This search looks for the strain along [11-20] under uniaxial stress that brings the volume per atom of ScGaIn2O6 (R3) to 11.815 Å³, to within 0.006 Å³, using MACE-MPA-0+D3(BJ) in MACE. Runs are available at -2.4, -1.6, -0.8 and 0 % and at no other settings.

The search begins at 0 %, where the result is 11.854 Å³. It is known that stretching a crystal usually gives it more volume. Since the value found so far is too high, the search shifts accordingly to −0.8 %, where the result is 11.825 Å³.

Heading the right way but not yet far enough, the search pushes on to −1.6 %, where the result is 11.797 Å³. No available setting delivers the target of 11.815 Å³ within the tolerance. It lies between the results of the neighbouring settings −1.6 % and −0.8 %, of which −0.8 % is closer at 11.825 Å³. Drawing a straight line between those two results suggests the target would be met at around −1.09 %.